My goal was a lattice parameter a of 4.0547 Å for MgCdSeS (P3m1), within 0.0060 Å, by adjusting the pressure. I did the calculations in Quantum ESPRESSO at the WC level. I can't choose the setting freely. The runs can be done at 0, 1.5, 3 and 6 GPa and at no other values.

My first run, at 0 GPa, gave 4.1761 Å. The value so far was too high. Since pressure usually shortens the lattice parameters, I knew which side to go to, and the next run at 1.5 GPa gave 4.1400 Å. A linear estimate from the two latest runs gives about 5.0 GPa. The nearest available setting is 6 GPa, and there the result was 4.0531 Å. This is close enough to 4.0547 Å, and the search ended with that run.